# Band gap across crystals that contain manganese: locating a wanted value

We look for a crystal among 16 crystals that contain manganese with a band gap of 1.687 eV, to within 0.200 eV. Each candidate is calculated separately, using HSEsol in VASP 6.6.1. The crystal structures were relaxed beforehand with PBE, a different method from the one used for these values. To guide the choice, here is the mean atomic mass of every candidate, known before the search.

```
candidate	structure	mean atomic mass (u)
Li2MgMn3O8	R-3m	24
SrMnFeBiO6	R3	50
CaMn2O4	Fddd	31
MnZnCo2F8	Pm	33
MnGeN2	P3m1	39
Mn2CdO4	Fddd	41
MgMn2Te3	P-3m1	86
Cs2MnAuCl6	P-3m1	73
MnH4Cl2O2	C2/m	18
Sr2MnPtO6	P4/mmm	52
Mn2PI	P-6m2	67
KMnS2	C2/c	40
Mn2ZnCoF8	P2/m	32
Ba2HfMnO6	P4/mmm	60
Mn3ZnF8	P2/m	32
SrMnFeSbO6	R3	42
```

Among crystals that contain manganese, a higher mean atomic mass has mostly gone with a smaller band gap in earlier results, and the search uses this to choose the next candidate.

First up is Li2MgMn3O8, with a result of 3.321 eV.

That is too high, so the next candidate has a higher mean atomic mass: Mn2CdO4, with 41 u. It gives 2.848 eV.

Drawing a straight line through the last two results, we expect the target near a mean atomic mass of 83 u. The closest remaining candidate is MgMn2Te3 at 86 u, which gives 1.561 eV.

That settles it after three runs: this crystal is the one we were looking for.